Task: find the biaxial strain in the (010) plane at which the mean nearest-neighbour distance of Si7Ge4Sn (Cm) reaches 2.406 Å, within 0.002 Å. Calculations use PET-OMat-S in UPET. Calculations are restricted to the settings -3, -2, -1 and 0 %.

The first run, at 0 %, gives 2.420 Å. The result so far is too high, and stretching a crystal usually moves its atoms apart. On that basis the search continues with -2 %, which returns 2.393 Å.

Fitting a straight line to the last two results puts the target near -1.0 %. A run at -1 %, the nearest available setting, yields 2.407 Å. This is within tolerance of the target, and the search ends.

The runs described above are listed below in the order in which they were carried out.

```
strain (%)  mean nearest-neighbour distance (Å)
0                                         2.420
-2                                        2.393
-1                                        2.407
```